A search was made for the biaxial strain in the (100) plane that brought the density of Ba3ZrTi2O9 (Cmm2) to 5.950 g/cm³, within 0.010 g/cm³, using calculations with PBEsol in VASP 6.6.1. No settings other than -0.8, 0, +0.8 and +1.6 % could be used for the runs.

The search began at 0 %, where the result was 6.091 g/cm³. The current value was too high, and because stretching a crystal usually lowers its density, the search turned to the side this implied. At +0.8 % the result was 6.022 g/cm³. The last two results, joined by a straight line, pointed to roughly +1.63 %. Since +1.6 % was the nearest available setting, the run was made there, giving 5.953 g/cm³. This value satisfied the tolerance set for the target, and the search finished after three runs in total.